The aim is to find the biaxial strain in the (11-20) plane at which Co3Cu (P-3m1) has a strain normal to the plane of 0.90 %, to within 0.10 %. Each trial setting is calculated with PET-OMat-S using UPET. Runs are available at -1.5, -0.75, +0.75 and +1.5 % and at no other settings.

The search opens with a run at +0.75 %, which gives −0.54 %. The value obtained so far is too low. Since a crystal that is stretched in a plane usually gets thinner across it, the next run uses −0.75 %, which gives 0.61 %. Since the last step helped but did not go far enough, we move on in the same direction to −1.5 %. The result is 1.29 %. We therefore have to stop without a setting that meets the target. The results for −1.5 % and −0.75 % bracket the target of 0.90 %, but both miss the tolerance. −0.75 % comes closest, giving 0.61 %. A straight line between the two results crosses the target at about −1.07 %.